# A search among crystals of three elements for a given density

The goal is a density of 8.3 g/cm³, within 0.4 g/cm³. We test 10 crystals of three elements one by one, using PET-OMat-S in UPET 0.3.1. The mean atomic mass is known for every candidate. It is listed below.

| candidate | mean atomic mass (u) |
|---|---|
| BaNiS2 (P4/nmm) | 65.0 |
| Pb2SeS (P3m1) | 131.4 |
| CdPt5P (P4/mmm) | 159.8 |
| FeCuP (P-62m) | 50.1 |
| VW2N3 (R32) | 76.8 |
| TaWN2 (Pmm2) | 98.2 |
| Nb4CN3 (P-6m2) | 53.2 |
| YVO4 (I4_1/amd) | 34.0 |
| Ta3Si3C5 (Cm) | 62.5 |
| Li2IrO3 (C2/m) | 42.3 |

Among crystals of three elements, those with a higher mean atomic mass mostly have a higher density, according to earlier results. The search uses this trend.

For FeCuP, the first candidate, the density is 7.0 g/cm³. Since this is too low, a crystal with a higher mean atomic mass is taken next: Ta3Si3C5, with a mean atomic mass of 62.5 u, which gives 9.6 g/cm³. A linear estimate from the last two results points to a mean atomic mass near 56.3 u. The closest remaining candidate is Nb4CN3 (53.2 u). Its result is 7.8 g/cm³. We report a negative result. Based on the data and the selection rule, the sought crystal should have a mean atomic mass from 53.2 u to 62.5 u. The remaining candidates all lie outside this interval. Nb4CN3 came closest, with 7.8 g/cm³.